The search covers 14 crystals of four elements. Minimum direct gap is calculated successively with r2SCAN in GPAW 26.7.0 until a value within 0.100 eV of 1.303 eV is found. The calculations use structures previously relaxed with PBE+D3(BJ).

Mean atomic mass of the candidates, known in advance:

| candidate | structure | mean atomic mass (u) |
|---|---|---|
| AuBiAsI | R3m | 151.94 |
| AlCuBr2Cl2 | Cm | 53.54 |
| Hf3Te2SeS3 | P31m | 107.31 |
| LiYNCl | R3m | 36.33 |
| InSbTeSe2 | R3m | 104.42 |
| Ga4TeSeS2 | P3m1 | 68.70 |
| WMoTe2Se2 | P3m1 | 115.49 |
| ZrHf2Se5S | P3m1 | 97.24 |
| NbAlBr2N2 | Pm | 51.28 |
| AuBiAsBr | R3m | 140.19 |
| W2Mo2SeS7 | P3m1 | 71.91 |
| W3MoSeS7 | P3m1 | 79.24 |
| LiAlNCl | R3m | 20.84 |
| Mo2TeSeS2 | P3m1 | 77.10 |

Among crystals of four elements, a higher mean atomic mass has mostly gone with a smaller minimum direct gap in earlier results, and the search uses this. AuBiAsBr is calculated first. Result: 1.087 eV. Too low. Next candidate with a lower mean atomic mass: WMoTe2Se2 (115.49 u), result 1.256 eV. The result matches 1.303 eV, so this crystal is the one sought. The search ends after two runs.